Let me now determine at which biaxial strain in the (11-20) plane the density of Ti (hcp) equals 4.541 g/cm³ to within 0.006 g/cm³. I calculate it with PET-OMat-S, running UPET 0.3.1. The runs I have available cover -0.5, 0, +0.5 and +1 % and nothing in between.

I begin at 0 %, which gives 4.589 g/cm³. The current result is too high. I use the fact that stretching a crystal usually lowers its density, so +1 % is the natural next step. It gives 4.528 g/cm³. One result at 0 % and one at +1 % enclose the target. The run at +0.5 %, between the two, gives 4.558 g/cm³. Between +0.5 % and +1 % there is no further setting to try, and the target 4.541 g/cm³ lies between their results. Neither result is within the tolerance. I take +1 % as the closest, giving 4.528 g/cm³, and estimate by a straight line that +0.78 % would hit the target.